Our aim was to locate the share of Li replaced by Na at which Li2O (antifluorite) has a mean nearest-neighbour distance of 2.23 Å, allowing a deviation of 0.02 Å, and we did this through a series of PBEsol calculations in Quantum ESPRESSO. The calculations could only be carried out at 0, 25, 50, 87.5 and 100 %, so the answer has to be read from these settings.

We began at 100 % and obtained 2.40 Å. After the first run, made at an extreme of the range, came out too high, the direction of the search was fixed, and the following run at 87.5 % produced 2.33 Å. The last step went in the right direction but not far enough, so we continued further to 50 %, which gave 2.24 Å. The result matches the target of 2.23 Å within the tolerance, and with three runs made the search was finished.